Which of 12 films that contain aluminium has an electron affinity of 3.73 eV, within 0.04 eV? We calculate the electron affinity with PBEsol in GPAW 26.7.0, one candidate at a time. The structures used here come from an earlier relaxation with PBE.

Earlier calculations provide the band gap of every candidate, as listed here.

| candidate | crystal structure | film | band gap (eV) |
|---|---|---|---|
| AlGaCu2O4(11-20) | P-3m1 | 7.4 Å | 0.9 |
| InAlN2(11-20) | – | 7 Å, Al at the surface | 1.1 |
| GaAlSb2(11-20) | P3m1 | 11.0 Å | 0.9 |
| AlBiO3(11-20) | R3c | 10.8 Å | 2.3 |
| AlGa2SbP2(11-20) | P3m1 | 4.1 Å | 1.7 |
| Al4GaAs2P3(100) | Imm2 | 7.9 Å | 1.3 |
| AlGa2P3(11-20) | P3m1 | 5.8 Å | 0.5 |
| Al2AsP(11-20) | P3m1 | 6.0 Å | 1.1 |
| AlGa2InP4(010) | Cm | 7.9 Å | 1.7 |
| Al6Ga4As5P5(100) | – | 8 Å, P at the surface | 1.2 |
| AlInSbN3(100) | – | 10 Å, Sb at the surface | 1.8 |
| AlGa4P5(100) | Imm2 | 7.8 Å | 1.3 |

Earlier results for films that contain aluminium show that those with a larger band gap mostly have a smaller electron affinity. We use this to guide the choice among the candidates.

We begin with AlGa4P5(100), which gives 4.20 eV.

The value lies above the target, so we turn to AlInSbN3(100), whose band gap of 1.8 eV is larger. It comes out at 3.20 eV.

We are too low, which points to a crystal with a smaller band gap. With 1.7 eV, AlGa2SbP2(11-20) fits, and it gives 3.75 eV.

That makes this crystal the one we wanted, and the search is done.